Among 10 crystals of space group C2/m that contain oxygen, a crystal with a volume per atom of 10.77 Å³, within 0.20 Å³, is sought. Each candidate is calculated in turn with vdW-DF-C09 using SIESTA. For every candidate, the mean atomic mass is known in advance, as listed here.

| candidate | mean atomic mass (u) |
|---|---|
| TiSi3O8 | 21.68 |
| Ca3V2O8 | 26.93 |
| CdSn3O4 | 66.57 |
| Sr2HfRuO6 | 55.08 |
| NbV2IrO8 | 42.92 |
| YNbO4 | 40.97 |
| LuNbO4 | 55.31 |
| Si3SnO8 | 27.58 |
| LiCo3O6 | 27.97 |
| Hf2Al2O7 | 47.54 |

The choice of candidates follows a trend seen in earlier results for crystals of space group C2/m that contain oxygen, where a higher mean atomic mass mostly goes with a larger volume per atom.

For YNbO4, the first candidate, the volume per atom comes out as 15.20 Å³.

Since the value exceeds the target, a crystal with a lower mean atomic mass is chosen next. This is TiSi3O8, at 21.68 u, which gives 8.55 Å³.

A straight line through the last two results puts the target at a mean atomic mass of about 28.12 u. Of the remaining candidates, LiCo3O6 comes nearest (27.97 u) and gives 9.60 Å³.

The search ends without a match. From the results so far and the rule that guided the search, the wanted crystal should have a mean atomic mass between 27.97 u and 40.97 u, but none of the untried candidates lies in that interval. The closest result was that of LiCo3O6, at 9.60 Å³.